The volume per atom of SiC (P6_3mc) as a function of the biaxial strain in the (0001) plane

Using BLYP in Quantum ESPRESSO 7.5, we seek the biaxial strain in the (0001) plane for which the volume per atom of SiC (P6_3mc) comes to 10.98 Å³, allowing a tolerance of 0.03 Å³. Because the runs could be performed only at 0, +1, +2 and +3 %, the search for the wanted value is restricted to these settings.

A first calculation at +2 % gives 11.18 Å³. The value so far was too high. Because stretching a crystal usually gives it more volume, the next run used 0 %, which gave 10.78 Å³. Drawing a straight line through the last two results places the target near +1.0 %. The run at +1 %, the nearest possible setting, gives 10.98 Å³. This meets the target of 10.98 Å³ within the tolerance, and the search stops.